## Reaching a target volume per atom in TaNbMo4P6 (Cm) by adjusting the biaxial strain in the (100) plane

For TaNbMo4P6 (Cm), the aim is a volume per atom of 14.2 Å³, within 0.1 Å³. The biaxial strain in the (100) plane is varied, and each setting is calculated with r2SCAN in the unnamed code. Runs can be carried out at -4.5, -3, -1.5 and 0 %, and at no other setting.

Starting at 0 %, the calculation returns 14.9 Å³.

The value so far is too high. It is known that stretching a crystal usually gives it more volume. The next run therefore uses −1.5 %, which gives 14.6 Å³.

A linear estimate from the last two results points to about −3.5 %. The closest setting that can be used is −3 %. It yields 14.4 Å³.

The last two runs define a straight line that meets the target at roughly −4.5 %. The setting −4.5 % lies closest to this. It gives 14.2 Å³.

With this value the target is reached within the tolerance. The search is complete.

Table 1 gathers the runs described in this section. Each row corresponds to one run, in the order performed.

```
strain (%)  volume per atom (Å³)
0                           14.9
−1.5                        14.6
−3                          14.4
−4.5                        14.2
```